The search covers 10 crystals that contain hydrogen and looks for a density of 11.35 g/cm³, allowing 0.40 g/cm³. Candidates are calculated singly with r2SCAN, using the unnamed code. For all candidates the mean atomic mass is known in advance, as the following table shows.

| candidate | structure | mean atomic mass (u) |
|---|---|---|
| BaHCl | P4/nmm | 57.93 |
| VH2 | fluorite | 17.65 |
| TiCo3H | Pm-3m | 45.13 |
| H6C2SO2 | Cmcm | 8.56 |
| MgH2 | rutile | 8.77 |
| BH12C3N | R3m | 4.29 |
| Ta2H | C222 | 120.97 |
| LaH3O3 | P6_3/m | 27.13 |
| HfH2 | I4/mmm | 60.17 |
| NbH2 | fluorite | 31.64 |

In earlier results for crystals that contain hydrogen, crystals whose mean atomic mass is higher mostly have a density that is higher, which serves as a guide for the selection.

Beginning with BaHCl, the workflow obtains a density of 4.12 g/cm³. With the last result too low, Ta2H is chosen next for its higher mean atomic mass of 120.97 u. Its calculation gives 15.58 g/cm³. This is too high, so the next candidate should have a lower mean atomic mass. The choice is HfH2, whose mean atomic mass is 60.17 u, and it gives 11.59 g/cm³. This crystal is therefore the one the search was looking for, and the search ends after three runs.